Searching among arsenic-doped crystals that contain phosphorus for a crystal with a chosen change in volume per atom

Among 11 arsenic-doped crystals that contain phosphorus, one with a change in volume per atom of 0.58 % within 0.02 % is sought. The calculations use PBEsol in VASP 6.6.1, one candidate at a time. Listed here is distance to the site's neighbours for the candidates, as found in earlier calculations.

| candidate | crystal structure | defect | mean distance to neighbours (Å) |
|---|---|---|---|
| Ga3P2N | P3m1 | As-doped, cell of 24 atoms | 2.4377 |
| Al4GaSb3P2 | R3m | As-doped, cell of 30 atoms | 2.5301 |
| NbP | I4_1md | As-doped, cell of 36 atoms | 2.5676 |
| LiFeP | P4/nmm | As-doped, cell of 24 atoms | 2.3039 |
| Ga3InP4 | R3m | As-doped, cell of 32 atoms | 2.5007 |
| AlGaSbP | R3m | As-doped, cell of 28 atoms | 2.5200 |
| AlIn4P5 | I-4 | As-doped, cell of 30 atoms | 2.6033 |
| Al2GaP3 | Imm2 | As-doped, cell of 30 atoms | 2.4342 |
| TaNbMoP3 | R3 | As-doped, cell of 24 atoms | 2.5443 |
| AlP | zinc blende | As-doped, cell of 32 atoms | 2.4368 |
| ZnGeP2 | I-42d | As-doped, cell of 32 atoms | 2.4162 |

Guiding the choice is a rule from earlier results for arsenic-doped crystals that contain phosphorus: as distance to the site's neighbours rises, change in volume per atom mostly falls.

For the first candidate, As-doped TaNbMoP3, the change in volume per atom comes out at 0.90 %.

Since the result is too high, As-doped NbP is chosen next for its larger distance to the site's neighbours of 2.5676 Å, and it gives 0.57 %.

That matches 0.58 % closely enough, so the search stops after two runs.